## Finding the share of N replaced by As at which AlN (wurtzite) has a desired lattice parameter c

To establish the share of N replaced by As at which the lattice parameter c of AlN (wurtzite) equaled 5.15 Å to within 0.08 Å, a series of PET-OMAD-S calculations was run in UPET. Only the settings 0, 16.7, 50, 83.3 and 100 % were available for the calculations.

The first run, at 0 %, gave 4.99 Å. An extreme setting was used first, and its result was too low. This left settings on one side only. Of these, 50 % was calculated next, with a result of 5.68 Å. A linear estimate based on the last two runs gave about 12 %, and the next calculation was made at the nearest setting, 16.7 %. It gave 5.20 Å. The target of 5.15 Å was thus met within the tolerance, and no further runs were made.